## Tuning the band gap of ScInN2 (P-6m2) by strain along [0001] under uniaxial stress

For ScInN2 (P-6m2), we look for the strain along [0001] under uniaxial stress that gives a band gap of 0.332 eV, accepting a deviation of 0.008 eV. The runs are done with VASP at the PBEsol level. No settings other than 0, +1.2, +2.4 and +3.6 % can be used for a run.

Run 1 is made at 0 %. Result: 0.274 eV. The first run used a setting at one end of the available range, and its result came out too low. Only settings on one side are left to try, so the next run uses +1.2 %. It gives 0.327 eV. The target is reached within the tolerance after two runs, and the search is complete.